Screening films that contain indium for a target work function

This section searches 12 films that contain indium for a work function of 4.118 eV, with a tolerance of 0.060 eV. The work function is calculated for each candidate in turn, with PBEsol in VASP 6.6.1. Earlier calculations give the mean nearest-neighbour distance of each candidate, as listed below.

| candidate | crystal structure | film | mean nearest-neighbour distance (Å) |
|---|---|---|---|
| Ba3Mg8In4(100) | – | 7 Å, Mg at the surface | 3.05 |
| In3Sb2As(10-10) | P-3m1 | 7.1 Å | 2.81 |
| InP(110) | – | 8 Å, In at the surface | 2.61 |
| In2AuSb2(001) | P2/c | 11.4 Å | 2.76 |
| In3NiPd(11-20) | P3m1 | 8.9 Å | 2.64 |
| MgIn2Pd3(110) | – | 14 Å, Mg at the surface | 2.76 |
| InAu3O2(0001) | R-3m | 13.5 Å | 2.08 |
| InNi2Bi(100) | Pmn2_1 | 8.1 Å | 2.56 |
| InAuO2(10-10) | R-3m | 3.8 Å | 2.01 |
| InAgO2(10-10) | R-3m | 5.7 Å | 2.03 |
| AlIn2Sb2N(100) | I-4m2 | 4.1 Å | 2.36 |
| InAg(11-20) | WC type | 6.4 Å | 2.78 |

The choice is guided by a trend seen in earlier results for films that contain indium: those with a larger mean nearest-neighbour distance mostly show a smaller work function.

The first candidate is In3NiPd(11-20), with a work function of 4.452 eV. Too high, so In3Sb2As(10-10) is tried next, with a larger mean nearest-neighbour distance of 2.81 Å. Its result is 4.224 eV. Since the value is too high, the search turns to a larger mean nearest-neighbour distance, choosing Ba3Mg8In4(100) (3.05 Å). It gives 3.383 eV. The search ended without a match. Judging by the results so far and the rule that guided the search, the wanted crystal should have a mean nearest-neighbour distance between 2.81 Å and 3.05 Å, but none of the untried candidates falls in that range. The closest result was that of In3Sb2As(10-10), at 4.224 eV.